Using PET-OMat-S in UPET, I search for the share of As replaced by P that gives Al3Ga2InAs6 (Cm) a maximum zone-centre vibration frequency of 350.7 cm⁻¹, with a tolerance of 4.0 cm⁻¹. Calculations can be run at 0, 16.7, 66.7, 83.3 and 100 %, but not at values in between or beyond these.

Starting at 100 %, I get 429.5 cm⁻¹. Because the first run, at the end of the range, gave a value that was too high, I could only move in one direction. I chose 83.3 % and obtained 412.7 cm⁻¹. A straight line through the last two runs reaches the target at about 22 %. The nearest available setting is 16.7 %, which gives 408.2 cm⁻¹. Moving the same way again, I run at 0 %, since the last step did not go far enough. The result is 352.7 cm⁻¹. The search is complete after four runs, as the result falls within the tolerance.